**Crystals that contain arsenic with a given band gap**

This entry searches 9 crystals that contain arsenic for a band gap of 1.98 eV within 0.20 eV. Each candidate is calculated in turn with HSE06@PBE in GPAW. All crystal structures are those relaxed with PBEsol before the present runs. Each candidate with its known mean atomic mass:

```
candidate   structure  mean atomic mass (u)
Sn2As2O7       P2_1/c                  45.4
CdAgAsO4         Cmcm                  51.3
AlInAs2           R3m                  72.9
AlAsO4            I-4                  27.7
Al2B3As3P2         Cm                  37.3
SiGeAs2O           Cc                  53.3
KAsF6            R-3m                  28.5
YAlGa2As4          Pm                  69.4
KMgAs          P4/nmm                  46.1
```

The candidates are crystals that contain arsenic. Earlier results for crystals that contain arsenic indicate that a higher mean atomic mass mostly comes with a smaller band gap, and this guides which candidate is tried.

The search begins with CdAgAsO4, whose band gap comes out at 1.77 eV. This is too low, so a crystal with a lower mean atomic mass is next: KMgAs, with 46.1 u. It gives 1.97 eV. The search stops here, since this crystal meets the target. Total: two runs.